The question is which strain along [11-20] under uniaxial stress gives TaSi3C4 (P3m1) a volume per atom of 11.47 Å³, with a tolerance of 0.01 Å³. Runs with PET-OMat-S in UPET settle it. We can run the calculation only at -0.8, 0, +0.8 and +1.6 %.

The first run, at 0 %, gives 11.42 Å³. So far the value is too low. Given that stretching a crystal usually gives it more volume, the search turns to +1.6 %, where the calculation yields 11.54 Å³. From a linear estimate through the last two points, the target lies at about +0.67 %. At +0.8 %, the closest available setting, the calculation gives 11.48 Å³. The value falls within the tolerance, which concludes the search.